## Which of the crystals that contain mercury has the wanted density

The goal is to find, among 11 crystals that contain mercury, a crystal whose density is 7.48 g/cm³ to within 0.20 g/cm³. The density was computed with PET-OMAD-S in UPET 0.3.1, candidate by candidate.

The table lists the mean atomic mass of each candidate, which was known beforehand:

<table>
<tr><th>candidate</th><th>mean atomic mass (u)</th></tr>
<tr><td>Li4HgRh2Si (R3m)</td><td>58</td></tr>
<tr><td>InHg (R-3m)</td><td>158</td></tr>
<tr><td>HgGeAsN (P3m1)</td><td>91</td></tr>
<tr><td>CaHgSb (P-62m)</td><td>121</td></tr>
<tr><td>NaAgHgTe2 (P-4m2)</td><td>117</td></tr>
<tr><td>Zn5HgSe2S4 (Cm)</td><td>68</td></tr>
<tr><td>HgPd5 (P3m1)</td><td>122</td></tr>
<tr><td>Mg2CdHg2Te5 (I-4m2)</td><td>120</td></tr>
<tr><td>ZnCdHgS3 (Imm2)</td><td>79</td></tr>
<tr><td>ZnHgSiSe2S2 (P-4)</td><td>74</td></tr>
<tr><td>RbHgBr3 (cubic perovskite)</td><td>105</td></tr>
</table>

For crystals that contain mercury, earlier results suggest that those with a higher mean atomic mass mostly have a higher density too. That helps narrow down which candidate to try. The first calculation is for ZnCdHgS3. It gives 5.73 g/cm³. The value falls short, so the search moves to a higher mean atomic mass. RbHgBr3, with 105 u, comes out at 5.22 g/cm³. RbHgBr3 went in the opposite direction to what the mean atomic mass suggested, so the mean atomic mass is only a rough guide. Since the result is below the target, I picked a crystal with a higher mean atomic mass, HgPd5 with 122 u, and got 13.16 g/cm³. From the last two results, a linear estimate gives a mean atomic mass of about 110 u. Of the remaining crystals, NaAgHgTe2 is nearest with 117 u. Its result is 6.56 g/cm³. Too low means going to a higher mean atomic mass. For CaHgSb (mean atomic mass 121 u) the result is 7.49 g/cm³. This one meets the target of 7.48 g/cm³, so the search ends here after five runs.